# Adjustment of the density of AlAgS2 (P3m1) by variation of biaxial strain in the (10-10) plane

The target is a density of 4.620 g/cm³ ± 0.005 g/cm³ for AlAgS2 (P3m1). The biaxial strain in the (10-10) plane is varied, and each setting is evaluated with PBEsol in the unnamed code. Of all conceivable settings, runs are possible only at -1, -0.5, 0, +0.5 and +1 %.

Starting at -0.5 % gave 4.650 g/cm³.

It is known that stretching a crystal usually lowers its density. Because the current value is too high, +0.5 % was chosen next, and it yielded 4.595 g/cm³.

From a straight line through the last two points, the target is expected at approximately +0.05 %, so the nearest available setting, 0 %, was used next, giving 4.623 g/cm³.

The target of 4.620 g/cm³ is thereby met within the tolerance, and the search was stopped.